I looked for the biaxial strain in the (001) plane that brings the density of HfTiCN (P4/mmm) to 9.367 g/cm³, within 0.020 g/cm³, using PBE in VASP and trying one setting after another. The settings open to us are 0, +0.75, +1.5 and +2.25 %, and no other values can be run.

The first setting was +2.25 %, with a result of 9.143 g/cm³. Since the value was too low and stretching a crystal usually lowers its density, the sensible next step was +1.5 %. It gave 9.252 g/cm³. A straight line through the last two runs reaches the target at about +0.71 %, and the nearest setting available is +0.75 %, which gave 9.363 g/cm³. Since this lies within the tolerance, the search was complete after three runs.